## Screening gallium-doped crystals that contain germanium for a target substitution energy

The task is to find, among 12 gallium-doped crystals that contain germanium, a crystal whose substitution energy is -0.31 eV within 0.03 eV. Each candidate is calculated in turn with PET-OMat-S, using UPET 0.3.1.

From earlier calculations, the distance to the site's neighbours of each candidate is already known, as listed below.

\begin{tabular}{lrrr}
\hline
candidate & crystal structure & defect & mean distance to neighbours (Å) \\
\hline
PdPtGe & P-62m & Ga-doped, cell of 27 atoms & 2.661 \\
Si3Ge5 & P3m1 & Ga-doped, cell of 72 atoms & 2.430 \\
Si5Ge8Sn3 & Pmm2 & Ga-doped, cell of 32 atoms & 2.480 \\
Si7Ge & R3m & Ga-doped, cell of 32 atoms & 2.386 \\
SiGe & P3m1 & Ga-doped, cell of 36 atoms & 2.437 \\
PdIrGe & P4/nmm & Ga-doped, cell of 24 atoms & 2.530 \\
Si14GeSn & P-42m & Ga-doped, cell of 32 atoms & 2.416 \\
Pt2SiGe & Pmc2\_1 & Ga-doped, cell of 32 atoms & 2.736 \\
Si4Ge & R-3m & Ga-doped, cell of 30 atoms & 2.418 \\
Si3Ge7 & R3m & Ga-doped, cell of 30 atoms & 2.457 \\
ZnCdSiGeO6 & R3 & Ga-doped, cell of 40 atoms & 2.169 \\
Cd2SiGeO6 & R3 & Ga-doped, cell of 40 atoms & 2.014 \\
\hline
\end{tabular}

Previous results for gallium-doped crystals that contain germanium suggest that a larger distance to the site's neighbours generally accompanies a lower substitution energy. The choice of candidate is guided by this. The search opens with Ga-doped Si3Ge5, which gives 0.23 eV. Since the value is too high, we choose Ga-doped PdIrGe, with a larger distance to the site's neighbours of 2.530 Å, and obtain 0.22 eV. That is too high, so we turn to a crystal with a larger distance to the site's neighbours: Ga-doped PdPtGe, whose distance to the site's neighbours is 2.661 Å. It gives -0.32 eV. This is the crystal that meets the target of -0.31 eV, and we stop after three runs.